Which of 10 crystals of space group Pnma has a mean nearest-neighbour distance of 2.5224 Å, within 0.0300 Å? We calculate the mean nearest-neighbour distance for one candidate at a time, with r2SCAN in GPAW. The table gives the known mean atomic mass of each candidate.

| candidate | mean atomic mass (u) |
|---|---|
| PtSi | 111.58 |
| CsPbBr3 | 115.96 |
| YNi | 73.80 |
| ZrTe | 109.41 |
| CoB | 34.87 |
| ZrVP | 57.71 |
| HfNiGe | 103.27 |
| BaCl2 | 69.41 |
| CsI3 | 128.40 |
| TiNiSi | 44.88 |

Earlier results for crystals of space group Pnma show that those with a higher mean atomic mass mostly have a larger mean nearest-neighbour distance. We use this to guide the choice. CoB goes first. It gives 1.9538 Å. We need a higher value, so we move to a higher mean atomic mass. BaCl2 has 69.41 u and gives 3.1319 Å. The last two results give a linear estimate: a mean atomic mass of about 51.54 u. We take ZrVP, at 57.71 u, as the nearest remaining candidate. It gives 2.5219 Å. This is within the tolerance of the target, and the search stops after three runs.